The question is at which biaxial strain in the (001) plane the density of ScAlGaN3 (Imm2) reaches 4.922 g/cm³, within 0.010 g/cm³. Calculations with PBE in VASP 6.6.1 answer it. Only the settings -1, 0, +1 and +2 % are available for runs.

Run one is at 0 %. It gives 5.082 g/cm³. The value so far is too high. It is known that stretching a crystal usually lowers its density. The next setting is chosen on the side this points to. That setting is +2 %. It gives 4.923 g/cm³. This lies within the tolerance, and the search ends.